For Ca5Ga2As6 (Pbam) we seek the pressure that brings its lattice parameter c to 4.132 Å, allowing a tolerance of 0.002 Å. The calculations are run with r2SCAN in VASP. We are restricted to the settings 0, 0.5, 1 and 2 GPa, since runs are possible at these and at no others.

The opening run is made at 0 GPa, and it returns 4.154 Å.
Our value is too high at this stage. Since pressure usually shortens the lattice parameters, the next setting to try is 1 GPa, and it gives 4.132 Å.
We are within the tolerance, so the search is complete.